**Which of the crystals of space group P3m1 that contain nitrogen has the wanted density of states near the Fermi level**

The task is to find, among 10 crystals of space group P3m1 that contain nitrogen, a crystal with a density of states near the Fermi level of 0.41 states/eV per atom, within 0.02 states/eV per atom. We calculate the density of states near the Fermi level for one candidate after another, with LAK in VASP. We take the crystal structures as relaxed earlier with r2SCAN. For every candidate the mean atomic mass is known in advance, as listed below.

| candidate | mean atomic mass (u) |
|---|---|
| ZrHfNbN3 | 67 |
| AlIn3Sb3N | 94 |
| V4CN3 | 32 |
| In3As2N | 85 |
| HfTaNb2N4 | 75 |
| In3Sb2N | 100 |
| TiTaNb2N4 | 59 |
| NbMoCN | 54 |
| VWCN | 65 |
| VMoN2 | 44 |

For crystals of space group P3m1 that contain nitrogen, earlier results suggest a simple trend: the mean atomic mass and the density of states near the Fermi level tend to move in opposite directions, so a higher mean atomic mass mostly means a lower density of states near the Fermi level. We let this trend guide the search. The first candidate is NbMoCN, and its density of states near the Fermi level comes out as 0.28 states/eV per atom. We are below the target, and a crystal with a lower mean atomic mass comes next: V4CN3, at 32 u. Its result is 0.65 states/eV per atom. A linear estimate gives a mean atomic mass of about 46 u. Among the remaining candidates, VMoN2 comes closest at 44 u. It gives 0.40 states/eV per atom. That matches the target of 0.41 states/eV per atom, so this is the crystal we wanted, and the search is complete after three runs.